Which of 15 crystals that contain strontium comes to a mean nearest-neighbour distance of 2.92 Å, within 0.05 Å, was determined through successive PBE+D3 calculations in CP2K, one candidate per run. Each candidate's mean atomic mass, which is known in advance, appears in the following table.

| candidate | structure | mean atomic mass (u) |
|---|---|---|
| Sr2InTlHg4 | R-3m | 162.10 |
| Sr2Li2Mg2O5 | P-3m1 | 28.88 |
| SrLiAl2InP4 | P-42m | 43.03 |
| BaSrAs4O12 | P2/m | 39.81 |
| SrS | rock salt | 59.84 |
| SrPbAsI | Pmm2 | 124.16 |
| SrLiAlIn2P4 | P-42m | 52.79 |
| BaSrAu4O8 | I-4 | 81.49 |
| SrLi4Se2I2 | P4/mmm | 58.57 |
| BaSrHgBi2 | Ima2 | 168.70 |
| SrSnO3 | cubic perovskite | 50.87 |
| SrCO3 | Pnma | 29.53 |
| BaSrSb4O12 | P2/m | 50.22 |
| Sr2CuI2O2 | I4/mmm | 74.94 |
| SrAu2O4 | I4_1/a | 77.94 |

Earlier results for crystals that contain strontium show that those with a higher mean atomic mass mostly have a larger mean nearest-neighbour distance, and this trend guided the choice.

A calculation for BaSrHgBi2, the first candidate, yields 3.20 Å. As the value is above the target, Sr2InTlHg4 is chosen next for its lower mean atomic mass of 162.10 u, and it gives 3.27 Å. Against the general tendency, Sr2InTlHg4 lies further from the target, indicating that other factors besides the mean atomic mass play a part. Since the value exceeds the target, the next candidate is SrPbAsI, whose mean atomic mass is lower at 124.16 u. Its result is 2.95 Å. Its result meets the target of 2.92 Å within the tolerance, which identifies it as the crystal sought.